For WMo3Te6Se2 (P3m1) we are looking for the strain along [1-100] under uniaxial stress that gives a uniaxial stress of −3.34 GPa, with a tolerance of 0.40 GPa. The calculations use rev-vdW-DF2 in VASP. The settings we can run are -3, -1.5, +1.5 and +3 %, and those are the only ones available to us.

Starting at +3 %, we get 3.59 GPa. The result is too high. It helps to recall that more stretching needs more tensile stress. Following that, we try −1.5 %, which gives −2.05 GPa. The linear estimate from the last two runs is about −2.5 %. We take −3 %, the nearest setting we have, which gives −4.26 GPa. The settings −3 % and −1.5 % are next to each other, and the target of −3.34 GPa falls between their results. Neither is close enough. The better of the two is −3 %, giving −4.26 GPa. If we join the two results with a straight line, it reaches the target at about −2.4 %.